Which of 10 crystals that contain silicon has a static permittivity of 8, within 1? To answer this, we calculate the static permittivity of one candidate after another with PBE in VASP. The table below lists the minimum direct gap of the candidates, as obtained in earlier calculations.

| candidate | minimum direct gap (eV) |
|---|---|
| SiO2 (I-42d) | 5.71 |
| Zn2SiGeN4 (P2_1) | 2.54 |
| Si5PbC6 (P31m) | 2.53 |
| SnSiO4 (I4_1/amd) | 1.94 |
| Mg2SiO4 (spinel) | 4.78 |
| HfTiSi2O8 (I-4m2) | 2.62 |
| SnSiO4 (F-43m) | 2.77 |
| LuNbSiGeO8 (I-4m2) | 3.03 |
| Sc2SiGeO7 (Cm) | 4.48 |
| SiO2 (Cc) | 5.55 |

For crystals that contain silicon, earlier results indicate that the static permittivity is mostly lower where the minimum direct gap is larger. The choice of candidate is guided accordingly.

The first calculation, for SiO2 (I-42d), yields a static permittivity of 4. As the result is too low, we proceed to Mg2SiO4, whose minimum direct gap of 4.78 eV is smaller. The calculation gives 8. With 8, Mg2SiO4 meets the target of 8. The search required two runs.